## Control of effective electron mass in BaCO3 (R3m) by strain along [0001] under uniaxial stress

At what strain along [0001] under uniaxial stress does the effective electron mass of BaCO3 (R3m) reach 0.91 mₑ, within 0.01 mₑ? Calculations with PBE+D3(BJ) in GPAW 26.7.0 are used to answer this. Calculations are available only at 0, +1.5, +3 and +4.5 %.

The search begins at +3 %, with a result of 0.88 mₑ. The result is too low. With only one point the direction is unknown, so the next run is at 0 %, giving 0.96 mₑ. A straight line through the last two runs reaches the target at about +1.9 %. The nearest available setting is +1.5 %, which gives 0.91 mₑ. This run is within the tolerance, and the search concludes after three runs.